Our target is a mean nearest-neighbour distance of 2.6579 Å for GeSn (wurtzite), with a tolerance of 0.0010 Å. The setting we vary is the strain along [0001] under uniaxial stress, and each run uses r2SCAN in VASP. The available settings are -2.4, -1.2, 0, +1.2 and +2.4 %. Calculations at any other setting cannot be requested.

We start at 0 % and obtain 2.6496 Å. So far the result is too low, and stretching a crystal usually moves its atoms apart. The search therefore moves to +2.4 %, on the side that corrects this, and obtains 2.6572 Å. That is close enough to 2.6579 Å to fall within the tolerance, and the search stops after two runs.